Screening crystals of space group P4/nmm by maximum zone-centre phonon frequency without LO shift

The question is which of 8 crystals of space group P4/nmm has a maximum zone-centre phonon frequency without LO shift of 154.3 cm⁻¹, within 10.0 cm⁻¹. I calculated the maximum zone-centre phonon frequency without LO shift one candidate at a time with PET-OMat-S in UPET.

Earlier calculations give the volume per atom of each candidate, listed in the table below.

| candidate | volume per atom (Å³) |
|---|---|
| Co2Sb | 14.649 |
| ThPb2 | 31.497 |
| Bi | 35.154 |
| CaMnZn | 21.548 |
| PtSO | 12.876 |
| NaTiAs | 21.381 |
| NaAuSe | 22.043 |
| PtSi | 14.927 |

Earlier results for crystals of space group P4/nmm suggest that the maximum zone-centre phonon frequency without LO shift is mostly lower when the volume per atom is larger. That guided my choice.

For NaTiAs, my first candidate, the maximum zone-centre phonon frequency without LO shift is 290.9 cm⁻¹.

This is too high, so a crystal with a larger volume per atom is next: Bi, with 35.154 Å³. It gives 60.3 cm⁻¹.

Linearly, the last two results point to a volume per atom of about 29.540 Å³. The nearest remaining crystal is ThPb2 with 31.497 Å³. It comes out at 110.0 cm⁻¹.

The value is too low, so NaAuSe is tried next for its smaller volume per atom of 22.043 Å³. It gives 158.2 cm⁻¹.

So this is the crystal I was looking for.